The aim was to find the biaxial strain in the (10-10) plane at which the density of MoP (WC type) reached 7.073 g/cm³, within 0.020 g/cm³. This was determined by calculations with PBEsol in the unnamed code. Only the settings 0, +1.5, +3 and +4.5 % were accessible to the calculations.

At +1.5 %, the initial calculation yielded 7.327 g/cm³. The current value was too high, and because stretching a crystal usually lowers its density, the search turned to the side this implied. At +3 % the result was 7.199 g/cm³.

From a linear estimate based on the last two runs, the target was expected at about +4.5 %. The next run, at +4.5 %, gave 7.071 g/cm³. The value was within the tolerance, so the search concluded after three runs.

The runs were made in the order shown in the table below.

```
strain (%)  density (g/cm³)
1.5                   7.327
3                     7.199
4.5                   7.071
```